### HfTi3O8 (Cmmm): solving for the biaxial strain in the (010) plane that yields a given band gap

The question here is at which biaxial strain in the (010) plane the band gap of HfTi3O8 (Cmmm) reaches 4.00 eV, within 0.01 eV. We answer it with GLLB-SC calculations in GPAW 26.7.0. We started from structures that had been relaxed with PBEsol. The settings available for a run are -1.5, -0.75, 0, +0.75 and +1.5 %, and nothing in between.

To begin, we calculate at -1.5 %. The result is 4.09 eV.
With the first run at the end of the range already too high, every remaining candidate lies on one side. The workflow picks 0 % and obtains 4.00 eV.
That is close enough to 4.00 eV, and the search ends after two runs.